The question is which biaxial strain in the (001) plane brings the volume per atom of Sr2AsH (P4/mmm) to 25.812 Å³ within 0.070 Å³. I calculate this with PBE in VASP 6.6.1. I could only run the calculations at -3, -2, -1 and 0 %.

My first run is at 0 % and yields 26.720 Å³.

So far the result is too high, and stretching a crystal usually gives it more volume. I therefore tried -1 % next and got 26.240 Å³.

From a straight line through the last two points, the target should lie at about -1.9 %. The closest setting I can use is -2 %, and it gives 25.770 Å³.

This result is within the tolerance, which ends the search after three runs.